The aim was a density of 11.209 g/cm³ for Ni8W (I4/mmm), within 0.010 g/cm³, by adjusting the strain along [100] under uniaxial stress. All runs were PBEsol calculations in the unnamed plane-wave code. Bear in mind that the only settings available for runs are -2.4, -1.2, 0, +1.2 and +2.4 %.

Starting at 0 %, I obtained 11.104 g/cm³.

So far the value had come out too low. As stretching a crystal usually lowers its density, the sensible next step was -2.4 %, and that run gave 11.215 g/cm³.

That falls within the tolerance, so no further runs were needed.

Exactly 11.209 g/cm³ would, by interpolation between the runs, correspond to about -2.27 %.